Target volume per atom for TiTaSiGe (Pmmm): scan of biaxial strain in the (010) plane

Calculations with MACE-MPA-0 in MACE determine the biaxial strain in the (010) plane that brings the volume per atom of TiTaSiGe (Pmmm) to 15.57 Å³ within 0.03 Å³. Runs are possible only at -3, -2, -1 and 0 %.

First run at 0 % gives 15.95 Å³.

The value so far is too high. Since stretching a crystal usually gives it more volume, the next setting is -2 %, which gives 15.58 Å³.

Done: -2 %, 15.58 Å³, after two runs.